## Search among crystals that contain cadmium by mean nearest-neighbour distance

Among 11 crystals that contain cadmium, the aim is a mean nearest-neighbour distance of 3.00 Å within 0.03 Å. Candidates are calculated one after another with PBE in the unnamed code.

The mean atomic mass, already known, is listed for each candidate below.

| candidate | structure | mean atomic mass (u) |
|---|---|---|
| CdPb2TeSe2 | Immm | 135.4 |
| CdSb | Pbca | 117.1 |
| RbKCd2O3 | R-3m | 56.8 |
| MgCd2CoO4 | P3m1 | 46.5 |
| Li2Mn3CdO8 | R-3m | 29.9 |
| Mg2ZnCd4S7 | R-3m | 56.3 |
| Cd2Sn2AsP3 | C2 | 78.8 |
| Cd2SeS | Pmc2_1 | 84.0 |
| Be4CdCu | F-43m | 35.3 |
| Cd3Hg3Se5S | P3m1 | 113.8 |
| Mg4Zn2CdO7 | C2/m | 32.3 |

Earlier results for crystals that contain cadmium show that those with a higher mean atomic mass mostly also have a larger mean nearest-neighbour distance. This guides the choice of candidates. Starting with CdSb, the calculation gives 2.86 Å. For CdPb2TeSe2, chosen for its higher mean atomic mass of 135.4 u after a result that was too low, the calculation gives 3.02 Å. After two runs, CdPb2TeSe2 gives 3.02 Å, which meets the target.